# Biaxial strain in the (010) plane and the volume per atom of TiNiMo2Ge8 (Pm)

The aim of this series of runs is to find the biaxial strain in the (010) plane at which the volume per atom of TiNiMo2Ge8 (Pm) reaches 16.310 Å³, within 0.010 Å³. Each run is a SevenNet-l3i5 calculation in SevenNet. Calculations in this data set can be run only at -3, -2, -1 and 0 %, and no intermediate settings are available.

Starting at 0 %, the value obtained is 16.390 Å³. The value so far was too high, and since stretching a crystal usually gives it more volume, the search moved to -1 %, which gave 16.308 Å³.

That result lies close enough to the target of 16.310 Å³, and no further runs were needed. An interpolation between the runs places the setting for exactly 16.310 Å³ at about -0.98 %.